**Searching among sheets that contain oxygen for a prescribed ionisation energy**

This section follows a search among 12 sheets that contain oxygen for an ionisation energy of 6.049 eV, within 0.100 eV, in which the candidates are calculated one at a time with PBE+D3(BJ) in VASP.

The table below gives the mean nearest-neighbour distance of every candidate, taken from earlier calculations.

```
candidate,form,mean nearest-neighbour distance (Å)
Mn2CrO6,2 layers,1.91
SnO,5 layers,2.24
Hg6Si2O7,single layer,1.83
Sb2Te2O,2 layers,2.51
NiO2,3 layers,1.88
NiPtO4,single layer,1.93
Ge2CO2,3 layers,1.85
Li4I2O,2 layers,2.18
NbI2O,2 layers,2.35
TaVO5,2 layers,1.79
Sb2S2O,2 layers,2.42
As2O3,2 layers,1.82
```

Earlier results for sheets that contain oxygen show that those with a larger mean nearest-neighbour distance mostly have a lower ionisation energy. This guides the choice among the candidates. For the first candidate, Ge2CO2, the ionisation energy is found to be 7.524 eV. To bring the result down, a crystal with a larger mean nearest-neighbour distance is chosen, namely Li4I2O at 2.18 Å, and it yields 5.986 eV. The value lies within the tolerance, so this is the crystal the search was meant to find.